Calculations with PBE in VASP were made to find at which pressure the density of MnFeBi2O6 (P4/mmm) would come to 9.3 g/cm³, with a tolerance of 0.1 g/cm³. No settings other than 0, 4, 8 and 16 GPa could be used for the runs.

The search began at 0 GPa, where the value came out at 8.9 g/cm³.
The current result was too low. As pressure raises the density, the setting was moved to 8 GPa, where the value came out at 9.3 g/cm³.
This result met the target of 9.3 g/cm³ within the tolerance, which ended the search after two runs.